## Finding the pressure at which Mg2Sn (antifluorite) reaches a target elastic constant C11

At which pressure does the elastic constant C11 of Mg2Sn (antifluorite) reach 82.2 GPa, within 0.4 GPa? This question is answered by calculations with PBEsol in VASP. Only the settings 0, 0.5, 1 and 1.5 GPa can be used in the calculations.

The first run, at 0 GPa, gives 76.7 GPa.

An extreme setting was tried first. Its result falls short of the target, which leaves settings on one side only. Next: 0.5 GPa, with 79.5 GPa.

From the last two runs, a linear estimate gives about 0.98 GPa. The next run is made at 1 GPa, the setting closest to it, with the result 82.2 GPa.

At 1 GPa the value of 82.2 GPa is close enough to the target, and the search is complete.